### Sb4Te5Se (R-3m): finding the biaxial strain in the (001) plane that gives a chosen mean nearest-neighbour distance

At what biaxial strain in the (001) plane does the mean nearest-neighbour distance of Sb4Te5Se (R-3m) reach 3.0061 Å, within 0.0009 Å? Calculations with PET-OMat-S+D3(BJ) in UPET 0.3.1 answer this question. The available runs are limited to -2.25, -1.5, -0.75 and 0 %.

A first calculation at 0 % gives 3.0148 Å. At this stage the value is too high. Because stretching a crystal usually moves its atoms apart, the search moves to −0.75 %. The result is 3.0059 Å. This lies within the tolerance. The search ends here. Interpolation puts the setting for exactly 3.0061 Å at about −0.733 %.